The aim was to identify the strain along [0001] under uniaxial stress at which CoSn (P6/mmm) has a density of 9.29 g/cm³, within 0.02 g/cm³. To this end, LDA calculations were carried out with SIESTA. The search is limited to the values -3, -1.5, 0, +1.5 and +3 %, at which calculations can be performed.

The first calculation, performed at 0 %, yielded 9.14 g/cm³. The value obtained so far was too low. Since stretching a crystal usually lowers its density, the search moved to -3 %, which gave 9.29 g/cm³. The deviation from the target of 9.29 g/cm³ is smaller than the tolerance, and the search was stopped at this point.